At which share of Ta replaced by Nb does TaS2 (single layer) attain a lattice parameter a of 3.3447 Å, within 0.0003 Å? The question was addressed by a series of r2SCAN calculations in the unnamed plane-wave code. Runs can be carried out at 0, 25, 50, 75 and 100 % and at no other settings.

Starting at 25 % gave 3.3438 Å. Being below the target, this value calls for a second run to show which way to go. At 75 %, 3.3521 Å was obtained.

As the results at 25 % and 75 % fall on either side of the target, 50 % was calculated next and gave 3.3446 Å. With this result inside the tolerance, the search was concluded after three runs.